Using MACE with MACE-MPA-0, I went through 15 crystals that contain aluminium one at a time to find one with a maximum zone-centre phonon frequency without LO shift of 400 cm⁻¹, within 20 cm⁻¹.

Here is the known mean atomic mass for every candidate:

```
candidate   structure  mean atomic mass (u)
Al2In5Sb7         R3m                   106
TiAl2Ni2W        Imm2                    67
Ti3AlN4          C2/m                    28
AlInSbN          P3m1                    69
VMn2Al        Heusler                    47
Ti6ZnAlC2      P4/mmm                    40
AlGa5BiAs5       P3m1                    80
TiAlBi2O6          R3                    59
Al7Cu4Ir         Pmmm                    53
AlBiAsP          P3m1                    85
LuSc2AlO6      P4/mmm                    39
Li2AlGaO4       P-3m1                    22
Y5Al3O12          P-1                    36
Al4NiCu2Pt     P4/mmm                    61
NbAlCo2        P4/mmm                    59
```

Earlier results for crystals that contain aluminium show that those with a higher mean atomic mass mostly have a lower maximum zone-centre phonon frequency without LO shift. That guides which candidate to try.

The first run is for Y5Al3O12: 692 cm⁻¹.

Too high. Going to a higher mean atomic mass, I picked AlInSbN (69 u), which gives 606 cm⁻¹.

That's too high, so next is a crystal with a higher mean atomic mass: AlBiAsP, at 85 u. It gives 389 cm⁻¹.

This crystal fits the target of 400 cm⁻¹. The search ends here.